Out of 13 crystals that contain silicon, I looked for one with a maximum zone-centre phonon frequency without LO shift of 461.82 cm⁻¹, within 20.00 cm⁻¹. Each candidate was calculated in turn using PET-OMAD-S in UPET. Earlier calculations give the mean nearest-neighbour distance for every candidate, as shown in the following table.

```
candidate          mean nearest-neighbour distance (Å)
Ta2Si3Ge (Amm2)                                 2.6866
Si9Sn5 (R3m)                                    2.4528
HfSiGe4N8 (R3m)                                 1.9297
Hf3Si5Ge4C4 (Pm)                                2.1049
Si9Ge (I-4m2)                                   2.3575
ZrPdSi (Pnma)                                   2.5600
TiNbSi2Ge2 (F222)                               2.5744
Nb2SiN (P4/mmm)                                 2.3800
Ca2SiSnP4 (I-4)                                 2.4205
TaWMo2Si8 (I-4m2)                               2.6118
LaZn3Si2 (P6/mmm)                               2.6557
TiNbSiC (R3m)                                   2.2721
VWSi4 (Cmmm)                                    2.5595
```

Among crystals that contain silicon, previous results show that the maximum zone-centre phonon frequency without LO shift is mostly lower where the mean nearest-neighbour distance is larger, so the choice was guided by the mean nearest-neighbour distance.

First, VWSi4 was calculated, and the result is 422.31 cm⁻¹. The result falls short of the target, so Ca2SiSnP4 was chosen for its smaller mean nearest-neighbour distance (2.4205 Å). It gives 492.32 cm⁻¹. Based on a straight line through the last two results, the mean nearest-neighbour distance needed is about 2.4811 Å. The closest remaining candidate is Si9Sn5 (2.4528 Å), giving 451.16 cm⁻¹. This is close enough to 461.82 cm⁻¹ to meet the tolerance, so this crystal is the one that was wanted.